## Matching a set effective electron mass: survey of crystals of three elements

This memo sets out a search among 13 crystals of three elements for an effective electron mass of 0.178 mₑ within 0.010 mₑ, calculating one candidate at a time with PBEsol+D3(BJ) in VASP 6.6.1. The table below lists the minimum direct gap of every candidate, as obtained in earlier calculations.

```
candidate                  minimum direct gap (eV)
In2SeS (R3m)                                 0.487
MgZnO2 (R3m)                                 1.649
Mg5TeSe4 (I-4m2)                             2.085
Si2PbC3 (Imm2)                               0.654
Al4As3P (Amm2)                               1.242
GaAlSb2 (Pmn2_1)                             0.468
Mg2AsN3 (Cmc2_1)                             2.864
Ge2N2O (Imm2)                                3.003
AlGa2As3 (P6_3mc)                            0.882
LiAlSe2 (R3m)                                0.887
AlGa2P3 (P6_3mc)                             1.616
GaAlSb2 (P-4m2)                              0.612
CsCdF3 (cubic perovskite)                    4.471
```

Earlier results for crystals of three elements show that those with a larger minimum direct gap mostly have a larger effective electron mass. This guides the choice of candidates. GaAlSb2 (Pmn2_1) was calculated first and gives 0.147 mₑ. Next comes AlGa2As3, chosen for its larger minimum direct gap of 0.882 eV because the last result was too low, and it yields 0.065 mₑ. The result for AlGa2As3 does not follow the trend with minimum direct gap, so the minimum direct gap is clearly not all that counts. Next comes Mg5TeSe4, chosen for its larger minimum direct gap of 2.085 eV because the last result was too low, and it yields 0.194 mₑ. From the last two results, a linear estimate puts the target at a minimum direct gap of roughly 1.936 eV. Among those left, MgZnO2 is nearest with 1.649 eV. It yielded 0.243 mₑ. MgZnO2 departs from the rule of thumb, its result lying further from the target, so the minimum direct gap alone is an imperfect guide. Since the value is too high, the search moves to a smaller minimum direct gap and takes LiAlSe2 (0.887 eV), which yields 0.179 mₑ. The result lies within tolerance of the target of 0.178 mₑ, so the search closes with this crystal.